This memo reports a search for the strain along [100] under uniaxial stress at which Sr2NbRuO6 (P4/mmm) has a mean nearest-neighbour distance of 2.140 Å, to within 0.002 Å. All runs use SevenNet-l3i5 in SevenNet. Runs are available only at -4.5, -3, -1.5 and 0 %.

Run 1 was made at 0 % and gave 2.149 Å. Current result: too high. It is known that stretching a crystal usually moves its atoms apart. That points to −1.5 %, which gives 2.140 Å. Since this is within tolerance, the search ends after two runs.